## Finding the pressure that gives Ba2ZrTiO6 (P4/mmm) the wanted density

Task: find the pressure at which the density of Ba2ZrTiO6 (P4/mmm) reaches 6.37 g/cm³, within 0.03 g/cm³. Calculations use PET-OMAD-S in UPET. The run grid is fixed at 0, 4, 8, 12 and 16 GPa. Points between these settings cannot be run.

We begin at 0 GPa and get 6.24 g/cm³. Current result: too low. From physics, pressure raises the density. So the search moves to 4 GPa. Result: 6.39 g/cm³. The result is close enough to 6.37 g/cm³. The search ends here, after two runs.